### Share of As replaced by Sb needed for a target Debye temperature in AlAs (zinc blende)

Target: a Debye temperature of 298 K for AlAs (zinc blende), within 5 K. Setting varied: share of As replaced by Sb. Method: PBEsol in VASP. Values are available at 0, 25, 50, 75 and 100 %. Other settings have no entries.

The search begins at 0 %, with a result of 381 K.

At the end setting of the first run, the value was too high. So the search can only move one way. 25 % comes next, with a result of 348 K.

Still short of the target. We continue in the same direction to 75 %, which gives 300 K.

This matches the target of 298 K within the tolerance. The search stops after three runs.